Task: among 9 crystals of two elements, locate one whose band gap lies within 0.20 eV of 6.82 eV. Each candidate gets its own r2SCANh calculation in VASP. We take structures that were relaxed beforehand with PBEsol, not with the method of these calculations. Known beforehand for all candidates, the mean atomic mass is:

| candidate | mean atomic mass (u) |
|---|---|
| SiO2 (Fd-3m) | 20 |
| PbS (zinc blende) | 120 |
| SiO2 (P4_12_12) | 20 |
| NaI (CsCl type) | 75 |
| ZrO2 (P4_2/nmc) | 41 |
| GeO2 (Fd-3m) | 35 |
| ZnS (P6_3mc) | 49 |
| SnO2 (Fd-3m) | 50 |
| CdS (wurtzite) | 72 |

Among crystals of two elements, a higher mean atomic mass mostly goes with a smaller band gap, according to earlier results. The search uses this to pick candidates. SnO2 goes first, with a band gap of 3.39 eV. The result lies below the target. Next is SiO2 (Fd-3m), whose mean atomic mass is lower (20 u), and it yields 6.84 eV. That matches 6.82 eV, and the search ends with this crystal after two runs.